**The minimum direct gap as a search criterion across crystals of four elements**

The goal is a minimum direct gap of 1.61 eV, within 0.07 eV. We test 10 crystals of four elements one by one, using r2SCAN in VASP.

The table lists the formation energy of each candidate, taken from earlier calculations.

| candidate | formation energy (eV/atom) |
|---|---|
| Al2In2BP5 (Cm) | −0.38 |
| Na2La2Sn3O10 (I4/mmm) | −2.38 |
| AlCdAsSe (R3m) | −0.68 |
| LuAlSi2O7 (C2/c) | −3.25 |
| Si2Ge4SnPb (I-4) | 0.10 |
| NbInCS (R3m) | −0.29 |
| Cd4TeSe2S (Pmm2) | −0.70 |
| Be3HgSe2S2 (Pmm2) | −0.79 |
| KScTeS (Pmm2) | −1.49 |
| Mg5Te2Se2S (Imm2) | −1.31 |

For crystals of four elements, formation energy and minimum direct gap mostly move in opposite directions in earlier results. A higher formation energy therefore suggests a smaller minimum direct gap.

1. The search begins with Be3HgSe2S2, which gives 1.87 eV.
2. Too high, so a crystal with a higher formation energy is tried: AlCdAsSe, at −0.68 eV/atom, which gives 1.61 eV.

This crystal matches the target of 1.61 eV. No further candidates are needed.